**Selecting from crystals that contain molybdenum by minimum direct gap**

Target: minimum direct gap of 1.02 eV ± 0.03 eV among 14 crystals that contain molybdenum. Candidates are calculated one by one with r2SCAN+rVV10 in VASP. The crystal structures had been relaxed with PBE+D3(BJ) before these calculations. Known mean atomic mass of each candidate:

| candidate | mean atomic mass (u) |
|---|---|
| MoS2 (P6_3/mmc) | 53.4 |
| WMoTeSe3 (Pmn2_1) | 107.4 |
| W2Mo2Se5S3 (Pm) | 87.6 |
| W3MoS8 (P-6m2) | 75.3 |
| WMoS4 (P-3m1) | 68.0 |
| W3MoSe4S4 (Cm) | 91.0 |
| WMo3Se2S6 (P3m1) | 68.5 |
| MoSeS (R3m) | 69.0 |
| WMoS4 (Cm) | 68.0 |
| WMo3S8 (Imm2) | 60.7 |
| W2Mo2SeS7 (Cm) | 71.9 |
| W2Mo2Se7S (P3m1) | 95.4 |
| Mo2SeS3 (P-3m1) | 61.2 |
| Mo2Se3S (Cm) | 76.8 |

In earlier results for crystals that contain molybdenum, mean atomic mass and minimum direct gap mostly move in opposite directions: a higher mean atomic mass goes with a smaller minimum direct gap. The next candidate is chosen on that basis.

The search starts at WMo3S8, which gives a minimum direct gap of 1.63 eV. Above target. Next is W3MoSe4S4, with a higher mean atomic mass of 91.0 u: 1.42 eV. Too high. WMoTeSe3, whose mean atomic mass is 107.4 u, is higher in mean atomic mass and gives 1.03 eV. This crystal meets the target within the tolerance. The search stops here.